**Finding the strain along [1-100] under uniaxial stress at which WMoTe4 (P-6m2) reaches a given uniaxial stress**

Using rVV10 in the unnamed code, we search for the strain along [1-100] under uniaxial stress at which the uniaxial stress of WMoTe4 (P-6m2) lies within 0.2 GPa of -0.9 GPa. The setting cannot be varied freely here, because results can be obtained at -1.6, -0.8, +0.8 and +1.6 % and at no other values.

We begin at -1.6 % and obtain -1.8 GPa. At this stage the value is too low. It is known that more stretching needs more tensile stress, and so the setting +0.8 % should bring the value closer to the target. The run gives 0.8 GPa. A linear estimate from the last two points puts the target at roughly -0.77 %, so the next run is at -0.8 %, the nearest setting we can use. It yields -0.9 GPa. That is close enough to -0.9 GPa to meet the tolerance, and the search is therefore finished.